Which pressure gives MoP (WC type) the phonon-limited resistivity at 300 K I want

This page records a search for the pressure that brings the phonon-limited resistivity at 300 K of MoP (WC type) to 9.82 μΩ cm (tolerance 0.10 μΩ cm), using r2SCAN in the unnamed plane-wave code. The only settings available for runs are 0, 4, 8 and 16 GPa.

The first run, at 0 GPa, gives 11.13 μΩ cm. The next run uses 4 GPa and gives 10.46 μΩ cm. I chose it because the first run, made at the extreme setting, gave a result that was too high, so only settings on one side were left. A straight line through the last two runs reaches the target at about 7.8 GPa. The nearest setting available is 8 GPa, which gives 9.87 μΩ cm. That is close enough to 9.82 μΩ cm, so I ended the search here.